Question: which of 9 crystals that contain chlorine has a band gap of 1.732 eV, within 0.080 eV? The band gap is calculated one candidate at a time with PBE+D3(BJ) in GPAW 26.7.0.

Each candidate's formation energy is already known from earlier calculations, as listed below.

| candidate | structure | formation energy (eV/atom) |
|---|---|---|
| Zr2Br3Cl3 | P-62m | -1.762 |
| InAuPCl | Pmn2_1 | -0.193 |
| Br2Cl3F3 | Cm | -0.550 |
| AlAuCl4 | C2/m | -0.998 |
| NbCl5 | I4/m | -1.289 |
| NbWP2Cl2 | P-6m2 | -0.080 |
| Ag2PH2Cl | Amm2 | 0.083 |
| Ti2Br3Cl5 | P1 | -1.576 |
| HfTiCl8 | P2 | -1.818 |

The choice of candidates follows a trend seen earlier for crystals that contain chlorine. Those with a higher formation energy mostly have a smaller band gap.

The search starts at Ti2Br3Cl5, which gives a band gap of 1.980 eV. To bring the value down, NbCl5 is chosen for its higher formation energy (-1.289 eV/atom). Result: 1.692 eV. The search ends with NbCl5 at 1.692 eV. Target 1.732 eV, two runs in total.